Finding the biaxial strain in its plane at which Bi3SbTe6 (single layer) reaches a target electron affinity

This section determines which biaxial strain in its plane brings the electron affinity of Bi3SbTe6 (single layer) to 4.73 eV within 0.03 eV, using LDA in SIESTA 5.4.2. Calculations are available only at 0, +0.8, +1.6 and +3.2 %.

The first run, at 0 %, gives 4.47 eV. A value that is too low at the extreme setting of the range leaves only one direction open. The search continued with +0.8 % and obtained 4.60 eV. A linear estimate from the last two runs places the target near +1.60 %. The closest setting that can be used is +1.6 %, and it yields 4.73 eV. This meets the target 4.73 eV within the tolerance, and no further run is needed.